A minimum direct gap of 3.544 eV, to within 0.100 eV, is sought among 11 films that contain barium. One candidate at a time is calculated with HSE06 in the unnamed code. Earlier calculations have given the mean nearest-neighbour distance for every candidate. These values are collected below.

| candidate | crystal structure | film | mean nearest-neighbour distance (Å) |
|---|---|---|---|
| BaAgSeF(100) | P4/nmm | 6.5 Å | 2.58 |
| BaAgP(11-20) | P6_3/mmc | 11.1 Å | 2.76 |
| BaNiF6(11-20) | R-3m | 3.7 Å | 1.89 |
| BaMg2As2(11-20) | P-3m1 | 13.4 Å | 2.78 |
| Ba2ZrO4(100) | I4/mmm | 6.3 Å | 2.23 |
| Ba2SrS3(010) | Immm | 9.3 Å | 3.07 |
| BaMoO4(001) | I4_1/a | 12.6 Å | 1.92 |
| Ba3ZnN2O(110) | P4/mmm | 14.4 Å | 2.27 |
| Ba3MoO6(010) | C2/m | 6.0 Å | 2.10 |
| Ba2Sn3O8(110) | C2/m | 11.4 Å | 2.11 |
| BaTiS4(001) | C2/c | 5.6 Å | 2.30 |

Among films that contain barium, those with a larger mean nearest-neighbour distance have mostly been found to have a smaller minimum direct gap. The choice is guided accordingly.

The first candidate is Ba2SrS3(010), and its minimum direct gap comes out as 3.216 eV. Since the result is too low, a smaller mean nearest-neighbour distance is required. The candidate BaMg2As2(11-20) (2.78 Å) gives 1.932 eV. The result for BaMg2As2(11-20) moved away from the target, contrary to the rule of thumb, so the mean nearest-neighbour distance is evidently not the only factor. The search is continued. As the value lies below the target, BaTiS4(001) is selected, having a smaller mean nearest-neighbour distance of 2.30 Å. It gives 2.608 eV. Too low a value calls for a smaller mean nearest-neighbour distance, and Ba3MoO6(010), with 2.10 Å, is calculated next, yielding 3.568 eV. The crystal looked for is thus identified, its result matching the target of 3.544 eV.